We determine the strain along [0001] under uniaxial stress for which the minimum direct gap of GaAs (wurtzite) equals 1.245 eV within 0.020 eV, and we do so by running B3LYP calculations in VASP 6.6.1. The crystal structures come from an earlier relaxation with PBEsol. The calculations are possible at 0, +1.2, +2.4 and +3.6 % and at no other setting.

We begin with a run at +2.4 %, which gives 1.390 eV. We are above the target but cannot yet tell which way to go, so we run at +1.2 % as well. This gives 1.528 eV. We fit a straight line to the last two runs and find the target at roughly +3.7 %. Running at +3.6 %, the nearest available setting, gives 1.246 eV. This meets the target of 1.245 eV within the tolerance, and the search finishes after three runs.